Pressure and the band gap of PbS (rock salt)

We seek the pressure for which the calculated band gap of PbS (rock salt) equals 0.477 eV within 0.020 eV. All runs use rSCAN in VASP. The setting can take only the values 0, 1.5, 3 and 6 GPa, and each run uses one of these.

We begin at 0 GPa, which yields 0.653 eV.

An extreme setting was used first, and the value it produced is above the target. Because no setting lies further out, the search proceeds inward to 1.5 GPa, which gives 0.563 eV.

The last two results, joined by a straight line, meet the target at about 2.9 GPa. At 3 GPa, the available setting closest to this, the result is 0.475 eV.

The target is reached within the tolerance after three runs, and the search ends here.

The table below lists all runs described above, in the order in which they were made.

| pressure (GPa) | band gap (eV) |
|---|---|
| 0 | 0.653 |
| 1.5 | 0.563 |
| 3 | 0.475 |